Among 12 gallium-doped crystals, I looked for one with a change in volume per atom of 3.2 % within 0.1 %, calculating the change in volume per atom with PET-MAD-S 1.6+D3(BJ) in UPET 0.3.1 for one candidate at a time.

From earlier calculations, I compiled the distance to the site's neighbours of all candidates, as listed below.

| candidate | crystal structure | defect | mean distance to neighbours (Å) |
|---|---|---|---|
| SrB2C2 | I4/mcm | Ga-doped, cell of 40 atoms | 1.8321 |
| Ba2TiSnO6 | Fm-3m | Ga-doped, cell of 40 atoms | 2.0496 |
| Cd2SeS | P3m1 | Ga-doped, cell of 32 atoms | 2.4197 |
| Zn3Cd3TeS5 | P3m1 | Ga-doped, cell of 36 atoms | 2.3769 |
| Al2CdSe4 | I-4 | Ga-doped, cell of 35 atoms | 2.4134 |
| CdCu2GeS4 | Pmn2_1 | Ga-doped, cell of 32 atoms | 2.3315 |
| Si5GeN8 | I-4 | Ga-doped, cell of 28 atoms | 1.8934 |
| HfTiSi2C4 | P3m1 | Ga-doped, cell of 32 atoms | 2.0555 |
| MgGeAs2 | I-42d | Ga-doped, cell of 32 atoms | 2.4364 |
| AlInCdO4 | R3m | Ga-doped, cell of 28 atoms | 1.9487 |
| In4As3P | P-4m2 | Ga-doped, cell of 32 atoms | 2.4428 |
| Al2PN | P3m1 | Ga-doped, cell of 36 atoms | 2.1188 |

The choice of candidates was guided by earlier results for gallium-doped crystals, in which a larger distance to the site's neighbours was mostly accompanied by a smaller change in volume per atom. I began with Ga-doped Al2CdSe4 and found a change in volume per atom of 0.1 %. Since the result is below the target, the next candidate was Ga-doped Si5GeN8, with a smaller distance to the site's neighbours of 1.8934 Å. This gave 1.9 %. The result lies below the target, which calls for a smaller distance to the site's neighbours. I took Ga-doped SrB2C2, at 1.8321 Å, and its calculation gave 3.2 %. This agrees with 3.2 % within the tolerance, so no further candidates needed to be examined.